### Adjusting the biaxial strain in the (100) plane to set the mean nearest-neighbour distance of Au3Pd (C2/m)

The task here is to find the biaxial strain in the (100) plane at which the mean nearest-neighbour distance of Au3Pd (C2/m) comes to 2.8164 Å, within 0.0010 Å. We answer it by calculation with EAM in LAMMPS. We are restricted to the settings 0, +0.8, +1.6 and +2.4 %, since these are the only ones for which calculations can be run.

At 0 %, the starting point, the result is 2.8371 Å. A value that is too high at the very edge of the range leaves only one side to search. Of the settings on that side, +1.6 % comes next. It gives 2.8249 Å. The last two runs, joined by a straight line, point to roughly +2.71 %. At +2.4 %, the nearest available setting, the result is 2.8167 Å. With this result inside the tolerance, the search is complete. It took three runs.